Calculations with UPET at the PET-OMat-S level were carried out candidate by candidate to find which of 13 crystals that contain silver has a bulk modulus of 70.87 GPa within 4.00 GPa.

Table entries below give the volume per atom of each candidate as known from earlier calculations.

| candidate | structure | volume per atom (Å³) |
|---|---|---|
| Cu4Ag3Rh | Pmm2 | 14.38 |
| AgHgPd2 | C2/m | 17.31 |
| AlAgPtRh | Pmmm | 15.17 |
| Hf2Ag | Cmmm | 20.35 |
| CoCuAg2 | R3m | 14.73 |
| Al6Co3AgIr2 | P-3m1 | 13.17 |
| Co2CuAg | P2/m | 12.92 |
| CoCuAgSn | Pmm2 | 15.41 |
| Ag2AuSb | P3m1 | 20.34 |
| AgMo | Cmmm | 16.43 |
| AgAu3Sn4 | P2/m | 23.96 |
| Co2CuAg | P-6m2 | 13.00 |
| LiAg2 | CdI2 type | 16.89 |

Among crystals that contain silver, a larger volume per atom has mostly gone with a lower bulk modulus in earlier results, and the choice of candidates is guided by this. The first candidate is Cu4Ag3Rh, with a calculated bulk modulus of 125.37 GPa. As the result is too high, Ag2AuSb was taken next because of its larger volume per atom, 20.34 Å³, and it gives 80.47 GPa. On a linear estimate from the two most recent results, the target corresponds to a volume per atom near 21.61 Å³. The closest remaining candidate is Hf2Ag, at 20.35 Å³. Its result is 98.66 GPa. Contrary to the rule of thumb, the result for Hf2Ag moved away from the target, which shows that the volume per atom alone does not determine the outcome. With the result above the target, we turned to AgAu3Sn4, whose volume per atom of 23.96 Å³ is larger, and found 68.86 GPa. This matches the target of 70.87 GPa within the tolerance, so this crystal is the one in question.